## Adjusting pressure to bring Si3N4 (P6_3/m) to a target lattice parameter a

Target for Si3N4 (P6_3/m): a lattice parameter a of 7.5253 Å, within 0.0070 Å. I vary the pressure and calculate each setting with PBEsol in Quantum ESPRESSO. My calculations are restricted to 0, 5, 10 and 15 GPa, so the answer has to come from those runs.

Run 1, at 0 GPa, gives 7.6276 Å. Pressure usually shortens the lattice parameters. With the current value too high, that points me to 10 GPa, and the run there gives 7.5265 Å. That is inside the tolerance, and I need no further runs.